Crystals that contain nitrogen screened for a given mean nearest-neighbour distance

We searched 10 crystals that contain nitrogen for one with a mean nearest-neighbour distance of 2.17 Å, within 0.01 Å, calculating the mean nearest-neighbour distance of each candidate in turn with SCAN in VASP 6.6.1.

For all candidates, the mean atomic mass was available in advance, as listed in the following table.

| candidate | structure | mean atomic mass (u) |
|---|---|---|
| NaTaN2 | R-3m | 58 |
| Ga3InN4 | P-4m2 | 48 |
| InAlN2 | P-4m2 | 42 |
| Ga3InN4 | Pm | 48 |
| HfN | NiAs type | 96 |
| Ti2MoN3 | P-3m1 | 39 |
| Hf4C3N | Pm-3m | 96 |
| Sn3N4 | I-43d | 59 |
| GaIn3As3N | Pm | 82 |
| Hf5C2N3 | R-3m | 96 |

We used a trend seen in earlier results for crystals that contain nitrogen: a higher mean atomic mass mostly went with a larger mean nearest-neighbour distance.

1. First, InAlN2 was calculated, giving a mean nearest-neighbour distance of 1.97 Å.
2. Since the value was too low, the next candidate had a higher mean atomic mass. This was GaIn3As3N, with a mean atomic mass of 82 u, and it gave 2.32 Å.
3. Drawing a straight line through the last two results gave a mean atomic mass of about 65 u for the target. We chose Sn3N4, whose mean atomic mass of 59 u was nearest among those left, and obtained 2.05 Å.

The search was closed after three runs without a result. Judging by the computed values and the rule used to choose candidates, the wanted mean atomic mass lay between 59 u and 82 u. None of the untried candidates had a mean atomic mass in that interval. Sn3N4's value of 2.05 Å was the closest one reached.